This section describes a search for the pressure that brings the lattice parameter a of InTe (rock salt) to 6.101 Å, with a tolerance of 0.010 Å. All runs use PBEsol in SIESTA 5.4.2. Only the settings 0, 1.5, 3 and 6 GPa are available for runs.

The initial setting is 3 GPa, for which the calculation gives 6.078 Å. Because pressure usually shortens the lattice parameters and the current value is too low, 0 GPa is chosen for the next run. It yields 6.189 Å. The runs at 0 GPa and 3 GPa lie on either side of the target, so an intermediate setting of 1.5 GPa is used. This gives 6.131 Å. The search is closed without a setting that meets the tolerance. For 1.5 GPa and 3 GPa, neighbouring settings, the results enclose the target of 6.101 Å, but both miss it by more than allowed. 3 GPa gives the closer result, 6.078 Å. From a linear fit through the two results, about 2.3 GPa is estimated for the target.